Task: find the share of Co replaced by Rh at which the longitudinal speed of sound of AlCo (CsCl type) reaches 6.69 km/s within 0.05 km/s, using PET-OMAD-S calculations in UPET. Runs are possible only at 0, 33.3, 66.7 and 100 %.

At 100 %: 6.26 km/s. Since the first run, at an end setting, already gave a value that is too low, only one side is left. Next: 33.3 %, giving 6.71 km/s. The result is close enough to 6.69 km/s, so the search is complete after two runs.